The question is which of 11 crystals with the fluorite structure reaches a minimum optical phonon frequency of 1154.53 cm⁻¹, with a tolerance of 30.00 cm⁻¹. Candidates are calculated individually with PET-MAD-S 1.6 in UPET.

The mean nearest-neighbour distance of each candidate is known from earlier calculations and is listed below.

| candidate | mean nearest-neighbour distance (Å) |
|---|---|
| LaN2 | 2.49 |
| LaH2 | 2.46 |
| LiGa2 | 2.54 |
| YH2 | 2.26 |
| HfO2 | 2.19 |
| TiSi2 | 2.56 |
| CaCl2 | 2.90 |
| CoSi2 | 2.30 |
| PtPb2 | 2.93 |
| TiH2 | 1.92 |
| ThO2 | 2.43 |

The candidates are crystals with the fluorite structure. For such crystals with the fluorite structure, earlier results link a larger mean nearest-neighbour distance with a lower minimum optical phonon frequency in most cases. The choice relies on this link.

The first candidate is CaCl2, with a minimum optical phonon frequency of 156.78 cm⁻¹. To bring the value up, HfO2 is calculated next, with a smaller mean nearest-neighbour distance of 2.19 Å. It yields 227.19 cm⁻¹. Since the value is below the target, a crystal with a smaller mean nearest-neighbour distance is chosen next. This is TiH2 (1.92 Å), which gives 1150.52 cm⁻¹. With this result the target of 1154.53 cm⁻¹ is met, and the search stops after three runs.